Which of 12 crystals of four elements has a density of 6.168 g/cm³, within 0.200 g/cm³? Candidates are calculated one after another with TPSS, run in VASP.

The candidates, with their known mean atomic mass:

```
candidate   structure  mean atomic mass (u)
ScTaGe2O6        Amm2                    47
Sr2HfGeO6       Fm-3m                    52
HfTiPb2O6       Fm-3m                    74
BaSrTa2O6      P4/mmm                    68
Sr2HfTiO6       Fm-3m                    50
AlB2AsP2         P3m1                    31
TiVIrMo         F-43m                    97
Al3SbPN          P3m1                    41
TiTaCN          P-6m2                    64
Y2ScInN4         Pmmm                    49
CoNi2PtSi4         Pm                    60
B3AsPN             Cm                    25
```

The choice was guided by earlier results for crystals of four elements: where the mean atomic mass is higher, the density is mostly higher as well.

For BaSrTa2O6, taken first, the density is 8.356 g/cm³. To bring the result down, Sr2HfGeO6 is calculated next, with a lower mean atomic mass of 52 u. It gives 6.908 g/cm³. Since the last value exceeds the target, a candidate with a lower mean atomic mass is chosen. ScTaGe2O6 (47 u) gives 5.799 g/cm³. Linear estimate: a mean atomic mass of about 49 u. Nearest remaining candidate: Y2ScInN4, at 49 u. Result: 6.035 g/cm³. The crystal sought has been found.